Using VASP with LDA, we look for the pressure at which the mean nearest-neighbour distance of HfTi2Pb3O9 (Cmmm) comes to 2.063 Å, to within 0.002 Å. Runs are possible only at 0, 2, 4 and 8 GPa.

At 8 GPa, the first run gives 2.058 Å. It is known that pressure usually brings the atoms closer together. With the current value too low, that points to 2 GPa, and the run there gives 2.072 Å. A straight line through the last two runs reaches the target at about 5.9 GPa. The nearest available setting, 4 GPa, gives 2.067 Å. Neither 4 GPa nor 8 GPa hits the target of 2.063 Å within the tolerance, although the two neighbouring settings bracket it. With 2.067 Å, 4 GPa comes closest. On a straight line between their results, the target falls at about 5.8 GPa.